## Identification of a crystal with a specified ionisation energy among films with (110) faces

An ionisation energy of 3.85 eV, within 0.10 eV, is the target of this search among 10 films with (110) faces. For each candidate, the ionisation energy is obtained from a separate r2SCAN+rVV10 calculation in the unnamed code.

Values of band gap from earlier calculations are given for each candidate in the following table.

```
candidate	crystal structure	film	band gap (eV)
ScInN2(110)	P4/mmm	11.4 Å	0.382
BP(110)	zinc blende	6.4 Å	0.858
Ba2YNbO6(110)	Fm-3m	9.0 Å	2.624
CaF2(110)	fluorite	20.7 Å	6.486
ScN(110)	zinc blende	10.3 Å	1.821
MgO(110)	rock salt	11.9 Å	2.661
LuVO4(110)	I4_1/amd	7.5 Å	3.012
Cs2PtH2Br4(110)	–	8 Å, H at the surface	2.800
PbSe(110)	rock salt	13.2 Å	1.161
GaP(110)	zinc blende	15.6 Å	1.329
```

The choice of candidates is guided by earlier results for films with (110) faces, in which a larger band gap mostly goes with a higher ionisation energy. The search starts with CaF2(110), which gives 7.07 eV. This result is above the target, so a crystal with a smaller band gap is taken next: ScN(110), whose band gap is 1.821 eV. It gives 3.78 eV. The target is thereby met within the tolerance, and this crystal is taken as the one looked for.